Which share of Hg replaced by Cd gives Zn5Hg3S8 (Pm) the lattice parameter a we want

Goal: find the share of Hg replaced by Cd at which the lattice parameter a of Zn5Hg3S8 (Pm) is 6.7769 Å, give or take 0.0020 Å. The calculations are done with Stillinger-Weber in LAMMPS 22 Jul 2025. The available settings are 0, 33.3, 66.7 and 100 %, and no others can be run.

We start at 66.7 % and get 6.7869 Å.
That is too high, and from one run we cannot tell which way to go, so the second run is at 100 %. It gives 6.7776 Å.
This falls inside the tolerance, so the search is finished.